Tuning the biaxial strain in the (001) plane to reach a chosen volume per atom in GaAlAs2 (Cm)

The goal is a volume per atom of 23.08 Å³ for GaAlAs2 (Cm), within 0.04 Å³. We look for the biaxial strain in the (001) plane that gives it. The runs use GFN1-xTB in tblite 0.8.0. The catch is that runs exist for -1, 0, +1 and +2 % and for nothing in between.

First try: -1 %. That gives 22.56 Å³. The value came out too low. What we know is that stretching a crystal usually gives it more volume. So 0 % is the sensible next step. It gives 22.81 Å³. From a straight line through the last two runs, the target sits at roughly +1.1 %. Running at +1 %, the closest option, gives 23.06 Å³. This meets the target 23.08 Å³ within the tolerance. No more runs are needed.